For SiGe (P-6m2), runs with PBE in the unnamed plane-wave code were used to locate the strain along [11-20] under uniaxial stress that gives a transverse strain of −0.35 % ± 0.03 %. Calculations are available only at the following settings: -1.6, -0.8, +0.8 and +1.6 %.

The first run, at −0.8 %, gives 0.14 %.

As a crystal that is stretched in one direction usually shrinks across it, and the value obtained so far was too high, the search continued with +1.6 %. The result was −0.36 %.

The search therefore ends, having required two runs in total.